Among 14 crystals of space group P6_3mc, we want one with a maximum zone-centre phonon frequency without LO shift of 699.6 cm⁻¹, give or take 20.0 cm⁻¹. The calculations use SevenNet-l3i5 in SevenNet and treat one candidate per run.

Each candidate's mean atomic mass is known in advance. The values are:

| candidate | mean atomic mass (u) |
|---|---|
| AlNO4 | 17 |
| Mg3Te2Se | 68 |
| SiGe6O8 | 39 |
| NbSiC2 | 36 |
| Mg2Hf3O8 | 55 |
| Zn3Te2Se | 88 |
| RuMoCN | 56 |
| SiSnC2 | 43 |
| ZnS | 49 |
| VSiC2 | 26 |
| NbGaC2 | 47 |
| ZnO | 41 |
| MgCd4O5 | 55 |
| Mg2SeS | 40 |

The search is guided by a trend seen in earlier results for crystals of space group P6_3mc. Those with a higher mean atomic mass mostly have a lower maximum zone-centre phonon frequency without LO shift.

The search begins with ZnO, whose maximum zone-centre phonon frequency without LO shift is 527.9 cm⁻¹. Since the value is too low, we pick VSiC2, whose mean atomic mass is lower at 26 u. The calculation gives 752.5 cm⁻¹. The linear estimate from the last two results is a mean atomic mass of about 30 u. We take NbSiC2, the nearest candidate left with 36 u, and obtain 708.8 cm⁻¹. This crystal therefore meets the target of 699.6 cm⁻¹, and the search is complete after three runs.